Here, PBEsol calculations in VASP 6.6.1 locate the strain along [110] under uniaxial stress that gives GeSn3C2 (I-4m2) a transverse strain of 0.31 % to within 0.07 %. Runs are possible at -2, -1, +1 and +2 % only.

The search begins at -2 %, which yields 0.71 %. The value so far is too high. Since a crystal that is stretched in one direction usually shrinks across it, the search moves to +1 %, which gives -0.33 %. By a linear estimate from the last two runs, the target lies at about -0.8 %. At the nearest setting, -1 %, the result is 0.34 %. The value falls within the tolerance of the target, which ends the search.